The question was which of 8 crystals of space group P-3m1 that contain nitrogen has a band gap of 1.12 eV, within 0.04 eV. The band gap had to be calculated with rSCAN in VASP 6.6.1 for one candidate at a time. The calculations used crystal structures that had previously been relaxed with PBE. For all candidates the mean atomic mass was already available, as follows:

```
candidate	mean atomic mass (u)
WMoN2	76.95
ScAlN2	24.99
SrMg2N2	32.85
HfMoN2	75.61
ScInN2	46.95
ScGaN2	35.67
Ti2NbN3	38.44
ZrTiVN3	38.68
```

To choose the next candidate, I relied on earlier results for crystals of space group P-3m1 that contain nitrogen: those with a higher mean atomic mass mostly show a smaller band gap.

I began with SrMg2N2, whose band gap came out as 2.25 eV.

As the value was too high, I moved to ScInN2, whose mean atomic mass of 46.95 u is higher. It gave 1.11 eV.

This is the crystal I was looking for, so the search ends here.